### Choosing the thickness of a film with (11-20) faces that gives AlB2AsP2 (P3m1) a wanted surface energy

The task is to find the thickness of a film with (11-20) faces that gives AlB2AsP2 (P3m1) a surface energy of 0.683 J/m². The result may differ from the target by 0.010 J/m². Each run uses PBEsol in CP2K 2026.2. The only settings that can be computed are 5, 6.7, 8.3 and 10 Å.

A first calculation at 6.7 Å yields 0.809 J/m². This value is too high. One run does not show which way to go. A second run is therefore made at 5 Å. It gives 0.958 J/m². The change moved away from the target. So the search turns to 8.3 Å, on the other side. The result is 0.763 J/m². The change was in the right direction. It was too small. A run further on, at 10 Å, gives 0.686 J/m². This value, 0.686 J/m² at 10 Å, lies within the tolerance. The search ends here after four runs.